## Which biaxial strain in the (001) plane gives HfNb3O8 (Immm) the right density of states near the Fermi level

The question here is at which biaxial strain in the (001) plane the density of states near the Fermi level of HfNb3O8 (Immm) reaches 0.491 states/eV per atom, within 0.005 states/eV per atom. We'll answer it with PBE calculations in Quantum ESPRESSO. Keep in mind that the choices are -3, -2, -1 and 0 %. We can't do a run at any other setting.

At 0 %, the result is 0.556 states/eV per atom. Here the first run already used the outermost setting and landed too high. With only one side left to try, we take -1 %, and the result is 0.525 states/eV per atom. A straight line through the last two runs hits the target at about -2.1 %. The nearest setting we can use is -2 %, which gives 0.489 states/eV per atom. So we're within the tolerance, and that ends the search.